# Which of the films with (010) faces that contain oxygen has the electron affinity we are after

To find which of 11 films with (010) faces that contain oxygen reaches an electron affinity of 1.706 eV (within 0.100 eV), I calculated candidates one after the other using PBEsol in Quantum ESPRESSO.

I have listed the mean nearest-neighbour distance for every candidate below, as known from earlier calculations.

| candidate | crystal structure | film | mean nearest-neighbour distance (Å) |
|---|---|---|---|
| Hf3SiO8(010) | Cmmm | 9.9 Å | 1.87 |
| HfO2(010) | P2_12_12 | 10.3 Å | 2.01 |
| LaYSc2O6(010) | Cm | 6.9 Å | 2.04 |
| SrSO3(010) | P2_1/m | 10.5 Å | 1.73 |
| CaAl2O4(010) | P2_1/m | 7.5 Å | 1.93 |
| BaSr4O5(010) | Immm | 10.4 Å | 2.50 |
| GaAuO3(010) | Cc | 6.3 Å | 1.88 |
| V2O5(010) | Pmmn | 11.6 Å | 1.69 |
| Sr2PdO3(010) | Immm | 4.0 Å | 2.13 |
| SiGeO4(010) | Pc | 10.2 Å | 1.65 |
| LiYO2(010) | P2_1/c | 6.1 Å | 1.94 |

For films with (010) faces that contain oxygen, previous results suggest that the mean nearest-neighbour distance and the electron affinity mostly move in opposite directions. Candidates with a larger mean nearest-neighbour distance should therefore have a smaller electron affinity, and I chose on that basis.

1. The first candidate was HfO2(010), and its electron affinity came out as 1.856 eV.
2. With the result too high, LaYSc2O6(010) came next because of its larger mean nearest-neighbour distance (2.04 Å). It gave 1.740 eV.

That matches the target of 1.706 eV, so the search among the crystals ended here after two runs.